### Crystals that contain strontium: selection by bulk modulus

Goal: among 13 crystals that contain strontium, find one with a bulk modulus of 78.61 GPa, within 4.00 GPa. Bulk modulus is calculated one candidate at a time with PBE in CP2K 2026.2. Earlier calculations supply formation energy for all candidates, listed below.

\begin{tabular}{lrr}
\hline
candidate & structure & formation energy (eV/atom) \\
\hline
SrLi2Si2 & I4/mmm & -0.294 \\
SrHfC4 & C2/m & -0.037 \\
SrSi2 & P4\_132 & -0.321 \\
Sr2TiSnO6 & Fm-3m & -2.595 \\
SrLi3ScTe4 & P-43m & -1.019 \\
SrHf7 & Pmm2 & 0.280 \\
SrHfO3 & cubic perovskite & -3.427 \\
SrHfS3 & cubic perovskite & -1.773 \\
Sr2TiPbO6 & P4/mmm & -2.306 \\
SrCaH4 & P4/nmm & -0.534 \\
BaSrZr2O6 & I-42m & -3.286 \\
SrHfSe3 & cubic perovskite & -1.462 \\
LiSrH3 & cubic perovskite & -0.526 \\
\hline
\end{tabular}

Among crystals that contain strontium, earlier results link a higher formation energy to a lower bulk modulus in most cases. The search uses this to pick the next candidate.

First candidate: SrCaH4. Bulk modulus: 38.68 GPa. Result too low. Next candidate SrHfS3, formation energy -1.773 eV/atom, lower than before. Result 78.82 GPa. Target met. This crystal ends the search after two runs.